Which of 9 crystals of four elements has a volume per atom of 11.8 Å³, within 0.3 Å³? The volume per atom is calculated with LDA in Quantum ESPRESSO for one candidate at a time.

The search can draw on the mean atomic mass of each candidate, already known and given in the table below.

| candidate | structure | mean atomic mass (u) |
|---|---|---|
| Sr2HfTiO6 | P4/m | 49.8 |
| Cu2HgSiTe4 | I-42m | 108.3 |
| LiIn2AgPt4 | P4/mmm | 140.6 |
| ZnGa4CdO8 | F-43m | 41.8 |
| La2ScAlO6 | C2/m | 44.6 |
| TiTa2CN2 | Amm2 | 75.0 |
| La2TiRuO6 | Fm-3m | 52.3 |
| ScCoTeSe | P3m1 | 77.6 |
| NaLiTa2O6 | R3 | 48.8 |

Among crystals of four elements, a higher mean atomic mass has mostly gone together with a larger volume per atom in earlier results, and the choice of candidates follows this trend.

The first candidate is LiIn2AgPt4, whose volume per atom comes out as 15.4 Å³. Too high a result calls for a lower mean atomic mass. The choice falls on Cu2HgSiTe4, whose mean atomic mass is 108.3 u, and it gives 26.7 Å³. The result for Cu2HgSiTe4 moved away from the target, against the rule of thumb, so the mean atomic mass is not all that counts. The search goes on. To bring the value down, a crystal with a lower mean atomic mass is needed. La2ScAlO6, with 44.6 u, gives 11.6 Å³. This crystal meets the target, and the search ends after three runs.